This entry searches 13 crystals of space group Cm that contain phosphorus for a formation energy of −0.333 eV/atom, within 0.020 eV/atom. Each candidate is calculated in turn with PBEsol in VASP. Earlier calculations provide these values of the volume per atom:

```json
[
  {"candidate": "TaNb2P3", "volume per atom (Å³)": 15.52},
  {"candidate": "Ga7As2P3N2", "volume per atom (Å³)": 17.84},
  {"candidate": "Al7As2P3N2", "volume per atom (Å³)": 17.46},
  {"candidate": "In7As2P3N2", "volume per atom (Å³)": 22.72},
  {"candidate": "Al6GaP7", "volume per atom (Å³)": 20.42},
  {"candidate": "NbAsP", "volume per atom (Å³)": 16.66},
  {"candidate": "AlIn3Sb2P2", "volume per atom (Å³)": 28.29},
  {"candidate": "Al3InSb2AsP", "volume per atom (Å³)": 26.50},
  {"candidate": "Ga6AsP5", "volume per atom (Å³)": 20.50},
  {"candidate": "AlB3P2N2", "volume per atom (Å³)": 10.01},
  {"candidate": "Al3Ga2InAs3P3", "volume per atom (Å³)": 22.31},
  {"candidate": "Al2Ga3Sb3P2", "volume per atom (Å³)": 25.05},
  {"candidate": "AlGa3As2P2", "volume per atom (Å³)": 21.41}
]
```

Earlier results for crystals of space group Cm that contain phosphorus show that a larger volume per atom mostly goes with a higher formation energy. This guides the choice of candidates.

The search starts with Al7As2P3N2. The result is −0.603 eV/atom. Below the target. The search turns to Al3Ga2InAs3P3, whose volume per atom is 22.31 Å³, a larger value. Its result is −0.388 eV/atom. By a straight line through the last two results, the target lies at a volume per atom of about 23.55 Å³. Among those not yet calculated, In7As2P3N2 is closest, with 22.72 Å³. Its result is −0.053 eV/atom. This search ends with no crystal found. It used three runs. The wanted volume per atom is expected between 22.31 Å³ and 22.72 Å³, based on the results and the search rule. The candidates not yet computed all fall outside that range. The best result is −0.388 eV/atom, obtained for Al3Ga2InAs3P3.